The aim here is to find the share of C replaced by B at which the density of states near the Fermi level of NbV2C3 (P-3m1) reaches 0.53 states/eV per atom, within 0.01 states/eV per atom. Calculations with PBE in VASP provide the answer. Runs are available at 0, 33.3, 66.7 and 100 % and at no other settings.

To begin with, a run at 66.7 % gives 0.37 states/eV per atom. Since the value is too low and the direction is not yet known, a second run is made at 33.3 %. It yields 0.51 states/eV per atom. The last step went the right way but not far enough, so the next run goes further, to 0 %. It gives 0.53 states/eV per atom. This result is close enough to the target of 0.53 states/eV per atom, and the search stops.